Pressure and the density of CoGe (P2_13)

At which pressure does the density of CoGe (P2_13) come to 9.36 g/cm³, within a tolerance of 0.04 g/cm³? This is established through calculations with SevenNet-0 using SevenNet 0.13.0. The set of permitted settings comprises 0, 5, 10, 15 and 20 GPa and nothing beyond these.

The first run, at 0 GPa, gives 8.68 g/cm³. The result so far is too low. The relation that pressure raises the density determines the side on which the search continues, and the calculation at 5 GPa yields 8.94 g/cm³.

A straight line through the last two runs reaches the target at about 13.1 GPa. The nearest available setting is 15 GPa, which gives 9.35 g/cm³. The value falls within the accepted tolerance, which brings the search to an end after three runs.

For reference, the runs are tabulated below in the order of their execution.

```
pressure (GPa),density (g/cm³)
0,8.68
5,8.94
15,9.35
```